### A target energy above the bulk among sheets that contain zirconium

The aim was to find, among 11 sheets that contain zirconium, one whose energy above the bulk is 0.41 J/m² to within 0.01 J/m², calculating candidates one after another with rVV10 in the unnamed code. The table below lists the mean nearest-neighbour distance of each candidate, as known from earlier calculations.

| candidate | form | mean nearest-neighbour distance (Å) |
|---|---|---|
| Zr2Te3Se | 3 layers | 2.8470 |
| ZrHfTeS3 | single layer | 2.6260 |
| ZrTaSn2Se8 | single layer | 2.6902 |
| Zr2TiWTe8 | single layer | 2.8316 |
| Zr3TiTe8 | 3 layers | 2.8778 |
| ZrHf2Se4S2 | 2 layers | 2.6288 |
| ZrHfTe2Se2 | 2 layers | 2.7773 |
| Zr2Hf3SeS9 | single layer | 2.5789 |
| ZrSeS | single layer | 2.6237 |
| ZrTiP2Cl2 | single layer | 2.5088 |
| ZrS3 | 2 layers | 2.3678 |

Earlier results for sheets that contain zirconium show that those with a larger mean nearest-neighbour distance mostly have a higher energy above the bulk, which guides the choice among these candidates.

Starting with Zr2Te3Se, we obtain 0.44 J/m². This is too high, so we turned to a crystal with a smaller mean nearest-neighbour distance: ZrTaSn2Se8, whose mean nearest-neighbour distance is 2.6902 Å, gives 0.38 J/m². The last two results, taken on a straight line, call for a mean nearest-neighbour distance near 2.7686 Å, and the best match remaining, ZrHfTe2Se2 with 2.7773 Å, gives 0.41 J/m². The result falls within the tolerance, so this is the crystal the search was looking for.